At which pressure does the volume per atom of TlPbI3 (cubic perovskite) come to 40.7 Å³? The tolerance is 0.5 Å³. Runs are done with PBE in Quantum ESPRESSO 7.5. The choice is limited to 0, 2, 4 and 6 GPa. Runs at other settings are not possible.

Run 1, at 0 GPa: 50.9 Å³. Current value: too high. Since pressure lowers the volume per atom, the search moves toward 2 GPa. The run at 2 GPa gives 46.0 Å³. By a straight line through the last two results, the target lies near 4.2 GPa. 4 GPa is the closest setting available. It yields 42.8 Å³. Drawing a straight line through the two latest runs points to about 5.3 GPa. So the next run is at 6 GPa, which gives 40.5 Å³. The target was 40.7 Å³. This result is within the tolerance. No further runs are needed.